Target: a phonon-limited resistivity at 300 K of 16.2 μΩ cm for YAs (rock salt), within 0.2 μΩ cm. I vary the biaxial strain in the (001) plane and calculate with PBEsol, using the unnamed code. Only -4.5, -3, -1.5 and 0 % can be computed, so I stay with those.

At 0 % the result is 20.2 μΩ cm. Since the first run sat at an extreme setting and gave too high a value, only one direction is left to search. The next run used −1.5 %. It gave 18.2 μΩ cm.

A straight line through the last two runs reaches the target at about −3.0 %. The nearest setting available is −3 %, which gives 16.7 μΩ cm. The last step went the right way, only not far enough. At −4.5 % the result is 16.1 μΩ cm. That meets the target of 16.2 μΩ cm, and I end the search.

I collect all runs in the table below, earliest first.

\begin{tabular}{lr}
\hline
strain (\%) & resistivity from phonons at 300 K (μΩ cm) \\
\hline
0 & 20.2 \\
-1.5 & 18.2 \\
-3 & 16.7 \\
-4.5 & 16.1 \\
\hline
\end{tabular}